## Dependence of the density of ZrTi3Si2Ge2 (Pm) on biaxial strain in the (001) plane

A series of PET-OMat-S calculations with UPET 0.3.1 was used to identify the biaxial strain in the (001) plane at which the density of ZrTi3Si2Ge2 (Pm) comes to 5.558 g/cm³, within 0.006 g/cm³. Calculations are available only at the following settings: -1.5, -1, -0.5 and 0 %.

At -1 %, the calculation gives 5.603 g/cm³.

It is known that stretching a crystal usually lowers its density. As the value so far was too high, the search moved to -0.5 %, where the result was 5.574 g/cm³.

A linear estimate from the last two results places the target near -0.22 %. At the closest available setting, 0 %, we obtain 5.545 g/cm³.

Neither -0.5 % nor 0 %, although adjacent and bracketing the target of 5.558 g/cm³, yields a result within the tolerance. The closest is obtained with 0 %, at 5.545 g/cm³. A linear estimate between the two results gives about -0.22 % for the point at which the target would be met.